**Finding the biaxial strain in the (100) plane at which V3CrO8 (C2/m) reaches a set volume per atom**

At which biaxial strain in the (100) plane does the volume per atom of V3CrO8 (C2/m) come to 10.207 Å³? The tolerance is 0.020 Å³. Runs are done with PET-OMat-S in UPET. Calculations can be done for -1.5, 0, +1.5 and +3 % and for no other settings.

At 0 %, the first calculation gives 10.288 Å³. The value so far is too high. It is known that stretching a crystal usually gives it more volume. So the next setting is −1.5 %. It gives 10.193 Å³. This lies within the tolerance. The search ends. Between the runs, interpolation gives about −1.28 % for exactly 10.207 Å³.